The question is at which share of Zn replaced by Cd the lattice parameter a of ZnS (zinc blende) reaches 5.658 Å, within 0.020 Å, and PBEsol calculations in Quantum ESPRESSO are used to find it. Only 0, 25, 50, 75 and 100 % are available as settings for the runs.

The first run, at 100 %, gives 5.834 Å. The first run used the setting at the very end of the range, and its result was too high, so the search continued with the settings on the only side left, beginning with 75 %. It gave 5.711 Å.

The change was in the right direction, though not enough of it, so the next run continues to 50 %. The result is 5.588 Å. Since 50 % and 75 % are neighbours and their results fall on either side of 5.658 Å, there is no setting left between them to try. Neither is within the tolerance, so the best we can report is 75 % with 5.711 Å, along with a linear estimate of about 64 % for where the target would be reached.